# Selection from crystals of space group Pmm2 that contain arsenic by formation energy

To find which of 11 crystals of space group Pmm2 that contain arsenic reaches a formation energy of −0.222 eV/atom within 0.010 eV/atom, the formation energy is calculated for one candidate after another with LDA in VASP 6.6.1.

Known values of mean atomic mass for the candidates:

```
candidate     mean atomic mass (u)
Al4AsP3                       34.5
AlGaIn2Sb3As                  95.8
Ru2AsTe                      101.2
Ru2AsS                        77.3
Al2In2AsP3                    56.4
AlGaIn2SbAs3                  84.1
Al3Ga3Sb4As2                  77.2
Al2In2SbAs3                   78.8
AlGaIn2As4                    78.3
Ga6Sb2As3P                    76.5
AlGa3SbAs3                    72.8
```

Earlier results for crystals of space group Pmm2 that contain arsenic show that those with a higher mean atomic mass mostly have a higher formation energy. This guides the choice.

The first candidate is Al2In2AsP3, with a calculated formation energy of −0.379 eV/atom.

Too low. The next choice is AlGa3SbAs3, whose mean atomic mass is higher at 72.8 u. It yields −0.261 eV/atom.

From the last two points, a linear estimate points to a mean atomic mass of roughly 78.2 u. AlGaIn2As4, with 78.3 u, is the nearest candidate left. Its result is −0.281 eV/atom.

With AlGaIn2As4, the result went the wrong way, so the mean atomic mass is not all that counts. The search goes on from here. To bring the value up, AlGaIn2SbAs3 is taken next, with a higher mean atomic mass of 84.1 u. It gives −0.228 eV/atom.

The target value −0.222 eV/atom is met by this crystal, and the search stops.